We want the pressure at which AlH3 (R-3c) has a longitudinal speed of sound of 8.211 km/s, give or take 0.050 km/s. The runs below use LDA in VASP. Only the following settings are available for the runs: 0, 1.5, 3, 4.5 and 6 GPa.

Starting at 6 GPa, the run gives 9.214 km/s. Too high on the first try, and that try was already at one end of the range. So the remaining candidates all lie on one side, and the next run uses 4.5 GPa, giving 9.010 km/s. A linear estimate from the last two runs says about -1.4 GPa. So the next run is at 0 GPa, the nearest available, giving 8.242 km/s. That is within the tolerance, so the search stops here.